We look for a crystal among 9 crystals of three elements whose formation energy is -0.45 eV/atom, to within 0.03 eV/atom. Each candidate is calculated in turn, using PBEsol in the unnamed plane-wave code. Earlier calculations give the mean nearest-neighbour distance for every candidate. The following table lists them.

```
candidate  structure  mean nearest-neighbour distance (Å)
Nb2CoSi2        Immm                                2.395
TeSO6            R-3                                1.704
PdIrGe2       P2_1/c                                2.464
Th3LaZn2        Fmm2                                3.005
Mg2SbN3       Cmc2_1                                2.010
PbTiO3        P2_1/m                                1.914
Pb2SeS3         Fmm2                                2.452
Al3RhRu2        Cmmm                                2.567
NbAlCu2       P4/mmm                                2.571
```

Earlier results for crystals of three elements show that those with a larger mean nearest-neighbour distance mostly have a higher formation energy. This trend guides the choice of candidates. Candidate one is Th3LaZn2. Its calculated formation energy is -0.12 eV/atom. The value is above the target. The next candidate needs a smaller mean nearest-neighbour distance. NbAlCu2 has 2.571 Å and gives -0.14 eV/atom. This is too high. A crystal with a smaller mean nearest-neighbour distance is next: Nb2CoSi2, with 2.395 Å. It gives -0.77 eV/atom. A straight line through the last two results puts the target at a mean nearest-neighbour distance of about 2.484 Å. Of the crystals left, PdIrGe2 comes nearest with 2.464 Å, and it gives -0.46 eV/atom. This crystal meets the requirement. The search ends after four runs.